## Picking a crystal by lattice parameter a among crystals of the CsCl type

We search 10 crystals of the CsCl type for a lattice parameter a of 3.65 Å, within 0.07 Å, using PBE calculations in VASP, one candidate after another.

Each candidate's mean atomic mass is given below. It does not need to be calculated:

```
candidate	mean atomic mass (u)
BaY	113.1
LiAg	57.4
CdS	72.2
HfC	95.3
BeS	20.5
GaSb	95.7
SiN	21.0
BC	11.4
HfBr	129.2
RbTl	144.9
```

Earlier results for crystals of the CsCl type show that those with a higher mean atomic mass mostly have a larger lattice parameter a, and this guides the choice. First, BC is calculated, giving 2.34 Å. With the value below the target, GaSb is chosen for its higher mean atomic mass of 95.7 u. It yields 3.61 Å. This crystal matches the target of 3.65 Å within the tolerance, so it is the one we were looking for.